For ScTaO4 (P2/c), we searched for the strain along [001] under uniaxial stress yielding a minimum direct gap of 4.677 eV within 0.010 eV, with each run calculated at the r2SCAN level in VASP 6.6.1. Runs can be carried out only at -1.5, 0, +1.5 and +3 %, with no intermediate settings.

The search starts at +1.5 % with a result of 4.535 eV. This falls below the target, so a second run at 0 % was needed to see which way to proceed, and it gives 4.609 eV.

According to a linear estimate from the last two runs, the target is reached at about -1.4 %. At -1.5 %, the closest available setting, we find 4.672 eV. This agrees with the target of 4.677 eV within the tolerance, and the search therefore ends here.